Target uniaxial stress of Ta2PtWSi4 (Pm): scan over strain along [010] under uniaxial stress

Calculations with PET-OMAD-S in UPET were used to find the strain along [010] under uniaxial stress giving Ta2PtWSi4 (Pm) a uniaxial stress of 1.1 GPa, within 0.2 GPa. No runs were possible between or beyond the listed settings, which were -1.5, -0.75, +0.75 and +1.5 %.

The search began at -1.5 %, which gave -1.9 GPa. The value so far was too low. Since more stretching needs more tensile stress, the next run used -0.75 %, which gave -1.0 GPa. From the last two runs, a linear estimate pointed to about +1.00 %. At +0.75 %, the nearest setting available, the result was 0.8 GPa. The last step had gone the right way but not far enough, so the next run was made further on, at +1.5 %. It gave 1.6 GPa. No setting met the tolerance. The target of 1.1 GPa lay between the results for the neighbouring settings +0.75 % and +1.5 %, but neither was close enough. The closer of the two was +0.75 %, with 0.8 GPa. A straight line between the two results reached the target at about +1.03 %.